## Which of the films with (11-20) faces that contain selenium has the wanted surface energy

The question was which of 13 films with (11-20) faces that contain selenium reaches a surface energy of 0.333 J/m² within 0.010 J/m², and we answered it by calculating one candidate at a time with PET-MAD-S 1.6+D3(BJ) in UPET.

From earlier calculations, the candidates have the following values of mean nearest-neighbour distance.

```
candidate           crystal structure    film  mean nearest-neighbour distance (Å)
ZnHgTeSe(11-20)                   R3m   6.4 Å                               2.5393
Zn5Te3Se2(11-20)                  R3m   6.3 Å                               2.4940
Zn2TeSe(11-20)                   P3m1   4.1 Å                               2.4300
Cd2SeS(11-20)                    P3m1   4.3 Å                               2.4925
CdSe(11-20)                  wurtzite   4.3 Å                               2.5770
ZnCd2SeS2(11-20)                 P3m1   4.1 Å                               2.3741
ZnInAsSe(11-20)                   R3m  12.5 Å                               2.4680
Sc2SeC(11-20)                    P3m1   3.8 Å                               2.3584
BeSe(11-20)                  wurtzite   7.3 Å                               2.1645
Zn2Cd3Se2S3(11-20)                R3m   8.1 Å                               2.3996
Hg2TeSe(11-20)                    R3m   4.6 Å                               2.6462
Zn4CdSe5(11-20)                   R3m   6.1 Å                               2.4164
MgZn4SeS4(11-20)                  R3m   3.9 Å                               2.2744
```

For films with (11-20) faces that contain selenium, earlier results show a lower surface energy mostly where the mean nearest-neighbour distance is larger, so this trend guides the search.

We started with Hg2TeSe(11-20), which gives 0.253 J/m². As this falls short of the target, we moved to ZnHgTeSe(11-20), a crystal with a smaller mean nearest-neighbour distance (2.5393 Å), which gives 0.329 J/m². That is close enough to the target, 0.333 J/m², and the search ends with this crystal after two runs.